Screening of bismuth-doped crystals that contain selenium for a target value of change in volume per atom

This search concerns 15 bismuth-doped crystals that contain selenium, of which one with a change in volume per atom within 0.10 % of 0.63 % is to be found. Each candidate is evaluated separately in SevenNet with SevenNet-0. The table below lists the distance to the site's neighbours of the candidates, as determined in earlier calculations.

| candidate | crystal structure | defect | mean distance to neighbours (Å) |
|---|---|---|---|
| ZnHgTeSe | R3m | Bi-doped, cell of 28 atoms | 2.8146 |
| ZnCd3Se2S2 | P3m1 | Bi-doped, cell of 32 atoms | 2.7886 |
| Zn2TeSe | P-4m2 | Bi-doped, cell of 32 atoms | 2.6924 |
| ZnCd3HgSe5 | Cm | Bi-doped, cell of 40 atoms | 2.7961 |
| Zn3TeSeS | P3m1 | Bi-doped, cell of 36 atoms | 2.6862 |
| Mg4ZnHgSe2S4 | Cm | Bi-doped, cell of 24 atoms | 2.7577 |
| Cd3TeSeS | P3m1 | Bi-doped, −1.5% biaxial strain in the (0001) plane, cell of 24 atoms | 2.8049 |
| Cd3TeSe2 | P3m1 | Bi-doped, cell of 24 atoms | 2.8189 |
| CdPb2SeS2 | P3m1 | Bi-doped, cell of 24 atoms | 2.9109 |
| SnSeS | Imma | Bi-doped, cell of 24 atoms | 2.8632 |
| SnPb4Te2Se3 | Cm | Bi-doped, cell of 30 atoms | 3.2466 |
| Ge3Sn3TeSe5 | P3m1 | Bi-doped, cell of 36 atoms | 3.1214 |
| Mg2HgSeS2 | P3m1 | Bi-doped, cell of 24 atoms | 2.7926 |
| Pb3TeSe2 | P-3m1 | Bi-doped, −1.5% biaxial strain in the (0001) plane, cell of 24 atoms | 3.2166 |
| SnSe | rock salt | Bi-doped, cell of 32 atoms | 2.9998 |

In earlier results for bismuth-doped crystals that contain selenium, the distance to the site's neighbours and the change in volume per atom mostly move in opposite directions: a larger distance to the site's neighbours goes with a smaller change in volume per atom. This trend is used in selecting the next candidate.

Bi-doped SnPb4Te2Se3 was calculated first and yielded 0.10 %. To bring the value up, the next pick had a smaller distance to the site's neighbours. It was Bi-doped Pb3TeSe2, whose distance to the site's neighbours was 3.2166 Å, and the result was 0.29 %. As the last result is too low, Bi-doped SnSe, with a smaller distance to the site's neighbours (2.9998 Å), was calculated next and gave 0.64 %. With this result inside the tolerance, the search among the crystals was concluded after three runs.